# Finding the biaxial strain in the (0001) plane that gives AlGaIn2O6 (P-6m2) a target minimum direct gap

At which biaxial strain in the (0001) plane does the minimum direct gap of AlGaIn2O6 (P-6m2) come to 3.040 eV, within 0.006 eV? Calculations with LAK in VASP answer the question. Before these calculations, we relax all crystal structures with PBEsol. Runs exist only at the following settings: -0.5, 0, +0.5 and +1 %.

A first run at 0 % returns 3.083 eV.

Too high, but one run leaves the direction unknown. We therefore run at −0.5 %, which yields 3.128 eV.

Drawing a straight line through the last two results, we expect the target at about +0.48 %. The run at +0.5 %, the nearest option, yields 3.039 eV.

That matches the target of 3.040 eV within the tolerance, and the search ends after three runs.